From a pool of 8 crystals of three elements, one candidate at a time is calculated with SevenNet-0 in SevenNet 0.13.0, with the goal of finding a shear modulus of 13.33 GPa to within 2.00 GPa. For each candidate, the volume per atom is already available from earlier calculations and is reported below.

```
candidate,structure,volume per atom (Å³)
V6SiSn,Pm-3,14.148
SrCa6Sn,P4/mmm,38.263
Co2RhMo,P3m1,13.057
MnFeB2,Pmc2_1,8.186
Al4As3P,Pm-3m,18.055
TiNb2C,R-3m,15.058
WSiC2,Pmc2_1,10.925
Co2NiRu3,P-3m1,12.106
```

Previous results for crystals of three elements reveal an inverse correlation: those with a larger volume per atom mostly exhibit a lower shear modulus. This informs the order of evaluation.

The initial calculation, for V6SiSn, returns a shear modulus of 52.77 GPa. The result is above the target, so Al4As3P, with a larger volume per atom of 18.055 Å³, is calculated next and gives 39.55 GPa. As this exceeds the target, a crystal with a larger volume per atom is chosen next: SrCa6Sn, with 38.263 Å³, which gives 7.00 GPa. The search concludes without identifying a suitable crystal. The data gathered so far, together with the search criterion, place the required volume per atom in the range 18.055 Å³ to 38.263 Å³, yet no candidate still awaiting calculation lies in this range. The nearest value, 7.00 GPa, belongs to SrCa6Sn.